The question here is at which pressure the lattice thermal conductivity at 300 K of GaBP2 (P-4m2) reaches 74.9 W/(m K), within 0.5 W/(m K). We answer it with PET-OMat-S calculations in UPET 0.3.1. Only the settings 0, 1.5, 3 and 4.5 GPa can be computed, and the search is restricted to these values.

Our starting point is 0 GPa, which gives 70.5 W/(m K).

Because the first run already sat at the end of the range and came out too low, every remaining setting lies on one side of it. We therefore continued with 1.5 GPa and obtained 74.7 W/(m K). This is within the tolerance, so the search ends here.